# Screening crystals of space group P31m that contain antimony by formation energy

Among 12 crystals of space group P31m that contain antimony, we seek one with a formation energy of -0.158 eV/atom within 0.010 eV/atom. The calculations use MACE-MPA-0 as implemented in MACE, one candidate at a time.

For each candidate, the volume per atom is known from previous calculations. These values are shown below.

```
candidate      volume per atom (Å³)
Al2Ga3InSb6                  30.763
In6Sb5N                      31.429
Al2Ga3SbAs3N3                17.908
Al3B3Sb2PN3                  13.812
Ga6Sb3As2P                   26.313
TiOsSb                       18.237
Mg3Si2GeSb6                  32.245
Al2Ga3InSb3N3                20.147
Al5InSb6                     30.852
Al6Sb3As2P                   25.864
Al6Sb3AsP2                   25.383
Al2GaIn3Sb6                  32.931
```

Previous results on crystals of space group P31m that contain antimony indicate that the formation energy is mostly higher where the volume per atom is larger. The search relies on this trend.

We start with Mg3Si2GeSb6, which gives 0.034 eV/atom. The value lies above the target, so we move to a smaller volume per atom. Al2Ga3InSb3N3 has 20.147 Å³ and gives -0.188 eV/atom. This falls short of the target. The next candidate has a larger volume per atom. We choose Al6Sb3AsP2, with 25.383 Å³, which yields -0.314 eV/atom. Against the rule of thumb, Al6Sb3AsP2 increases the distance to the target. The volume per atom is thus not all that counts. Since the value is below the target, we try In6Sb5N, with a larger volume per atom of 31.429 Å³. This gives -0.039 eV/atom. A straight line through the last two results puts the target at a volume per atom of about 28.813 Å³. Among the remaining candidates, Al2Ga3InSb6 comes nearest, at 30.763 Å³. It gives -0.161 eV/atom. This lies within the tolerance, so this crystal is the one looked for.